### Screening crystals that contain carbon by their maximum zone-centre phonon frequency without LO shift

In this example we ask which of 13 crystals that contain carbon has a maximum zone-centre phonon frequency without LO shift of 610.49 cm⁻¹, within 30.00 cm⁻¹. The maximum zone-centre phonon frequency without LO shift is calculated for one candidate at a time, using r2SCAN+rVV10 in VASP. Earlier calculations have already given the mean nearest-neighbour distance of every candidate. These values are collected in the following table.

```
candidate,structure,mean nearest-neighbour distance (Å)
TiSiC2,P3m1,1.914
NbSiC2,R3m,1.770
HfSiC2,P-4m2,1.993
CO2,Cmce,1.167
PtSiSnC,R3m,2.093
GeC,P6_3/mmc,1.856
TiNbC2,P4/mmm,2.203
ZrSiC2,R3m,1.803
ZrC,rock salt,2.353
TiSiC2,P-4m2,1.939
TaC,rock salt,2.231
GePbC2,P-6m2,2.025
Se2C,rutile,1.694
```

For crystals that contain carbon, earlier results suggest a simple rule: where the mean nearest-neighbour distance is larger, the maximum zone-centre phonon frequency without LO shift is mostly lower. We let this rule guide the search.

Our starting candidate is CO2, whose maximum zone-centre phonon frequency without LO shift is found to be 2409.38 cm⁻¹. The result exceeds the target. Following the rule of thumb, we move to a larger mean nearest-neighbour distance and calculate TaC, whose mean nearest-neighbour distance is 2.231 Å. The result is 540.82 cm⁻¹. A straight line through the last two results places the target at a mean nearest-neighbour distance of about 2.191 Å. Of the remaining candidates, TiNbC2 comes nearest, with 2.203 Å, and it gives 623.71 cm⁻¹. This crystal therefore meets the target of 610.49 cm⁻¹, and the search is complete. It took three runs.